Search of crystals of space group R-3 for a target band gap

Which of 13 crystals of space group R-3 has a band gap of 3.699 eV within 0.200 eV? Candidates are calculated one at a time with LDA in CP2K 2026.2. Structural relaxation was done separately, with PBEsol, prior to these calculations. The table below gives the mean atomic mass of every candidate, which is known beforehand.

```json
[
  {"candidate": "Y2ScAlO6", "mean atomic mass (u)": 35},
  {"candidate": "MgNi4S6", "mean atomic mass (u)": 41},
  {"candidate": "GaFeO3", "mean atomic mass (u)": 35},
  {"candidate": "La2AlFeO6", "mean atomic mass (u)": 46},
  {"candidate": "Cu3BiS3", "mean atomic mass (u)": 71},
  {"candidate": "CuSnO3", "mean atomic mass (u)": 46},
  {"candidate": "Sc3GaO6", "mean atomic mass (u)": 30},
  {"candidate": "MgSiO3", "mean atomic mass (u)": 20},
  {"candidate": "MgGeO3", "mean atomic mass (u)": 29},
  {"candidate": "NiMo6Te8", "mean atomic mass (u)": 110},
  {"candidate": "La2TiFeO6", "mean atomic mass (u)": 48},
  {"candidate": "Cr2Se3", "mean atomic mass (u)": 68},
  {"candidate": "Zr3CN", "mean atomic mass (u)": 60}
]
```

Earlier results for crystals of space group R-3 show that a higher mean atomic mass mostly goes with a smaller band gap. This guides the choice among crystals of space group R-3. The search starts with CuSnO3, which gives 0.000 eV. The result is below the target, so the next candidate has a lower mean atomic mass: MgGeO3, at 29 u. It gives 3.758 eV. This is the crystal sought, and the search ends.